The task is to find, among 15 crystals that contain tin, one with a mean nearest-neighbour distance of 2.59 Å ± 0.02 Å. Candidates are calculated one by one with PBEsol in GPAW. For all candidates the mean atomic mass is known in advance.

```
candidate          mean atomic mass (u)
GeSnS4 (I-4)                      53.26
NaSn2As2 (R-3m)                   82.05
Si3Ge4Sn (Cm)                     61.69
Sn3N4 (P31c)                      58.88
CuAgAu4Sn6 (P3m1)                139.30
Ge3SnTe4 (Cm)                    105.88
SnPbTeSe (R3m)                   133.12
SiGeSnSe6 (P2)                    77.03
GeSn (C2/m)                       95.67
HfSnSe2S2 (P1)                    86.54
InAuSn (Amm2)                    143.50
ZnSnAs2 (I-42d)                   83.48
Sn4TeS7 (R3m)                     68.91
AuPd5Sn6 (P-3m1)                 120.11
HfTaSnC (P3m1)                   122.54
```

Among crystals that contain tin, those with a higher mean atomic mass mostly have a larger mean nearest-neighbour distance. Earlier results show this. The search uses it.

The first calculation, for ZnSnAs2, gives 2.49 Å. The result lies below the target. Next is GeSn, with a higher mean atomic mass of 95.67 u. It gives 2.73 Å. By a straight line through the last two results, the target lies near a mean atomic mass of 88.56 u. HfSnSe2S2 comes closest among the rest (86.54 u) and gives 2.59 Å. This crystal meets the target of 2.59 Å. The search stops here.